The goal is to find, among 12 crystals of space group P4/mmm, a crystal with a density of states near the Fermi level of 0.9 states/eV per atom. A deviation of 0.1 states/eV per atom is accepted. The density of states near the Fermi level of each candidate is computed separately with PBE in CP2K. Structural relaxation was done separately, using PBEsol.

For every candidate, the mean atomic mass is known in advance. It is listed below.

| candidate | mean atomic mass (u) |
|---|---|
| NbRu | 97.0 |
| La2TiNiO6 | 48.0 |
| La2ZrNiO6 | 52.4 |
| La2HfNiO6 | 61.1 |
| Sc6InB2Sb | 52.8 |
| InAuSn2 | 137.3 |
| Al2CoIr | 76.3 |
| NiPt2Os | 159.8 |
| ZrNiSi2 | 51.5 |
| HfCo2Si | 81.1 |
| Ca2TiMoO6 | 32.0 |
| NiCu5 | 62.7 |

For crystals of space group P4/mmm, earlier results link the mean atomic mass and the density of states near the Fermi level. Where the mean atomic mass is higher, the density of states near the Fermi level is mostly higher. This guides the selection.

1. The search begins with La2HfNiO6, which gives a density of states near the Fermi level of 0.2 states/eV per atom.
2. Too low, so we move to a higher mean atomic mass. The candidate is InAuSn2, at 137.3 u. The calculation yields 0.4 states/eV per atom.
3. This is too low. A crystal with a higher mean atomic mass is next: NiPt2Os, with 159.8 u. It gives 1.3 states/eV per atom.

The search does not find the wanted crystal. Its mean atomic mass is expected between 137.3 u and 159.8 u, according to the results and the guiding rule. No untried candidate has a mean atomic mass in that interval. The best result so far belongs to NiPt2Os, with 1.3 states/eV per atom. This conclusion rests on three runs in total.